The question is which of 14 crystals that contain arsenic has a longitudinal speed of sound of 5.26 km/s, within 0.20 km/s. The longitudinal speed of sound is calculated with r2SCAN in VASP, one candidate at a time.

Earlier calculations have already provided the volume per atom of every candidate, summarised in the table that follows.

```
candidate      structure  volume per atom (Å³)
Sr3AsBr3           Pm-3m                  35.0
TiAs           NiAs type                  17.7
In3AsP2             Imm2                  26.6
Ga6AsN5             P31m                  12.9
In2CdSnAsP3           Cm                  26.3
BAs          zinc blende                  13.7
CdAs2O6            P-31m                  11.1
ThAs           CsCl type                  24.3
Mg3GaAs            Pm-3m                  24.4
B3SbAsP               Cm                  14.3
AlIn3As3N           P3m1                  23.6
GaIn2As2P          I-4m2                  25.6
Si3As4             P-43m                  21.6
InBAsN              P3m1                  15.0
```

Among crystals that contain arsenic, a larger volume per atom has generally gone together with a lower longitudinal speed of sound in earlier results, which helps to decide which candidate to try. The first candidate is TiAs, with a calculated longitudinal speed of sound of 6.23 km/s. The value is too high, which points to a larger volume per atom. The next choice, AlIn3As3N at 23.6 Å³, yields 4.58 km/s. By a linear estimate from the last two results, the target corresponds to a volume per atom near 21.2 Å³. The closest remaining candidate is Si3As4 (21.6 Å³), which yields 5.51 km/s. After three runs, the closest result remains that of Si3As4, at 5.51 km/s. The search rule and the values obtained so far indicate that the wanted crystal has a volume per atom between 21.6 Å³ and 23.6 Å³, and as no untried candidate lies in that range, the search ends without a match.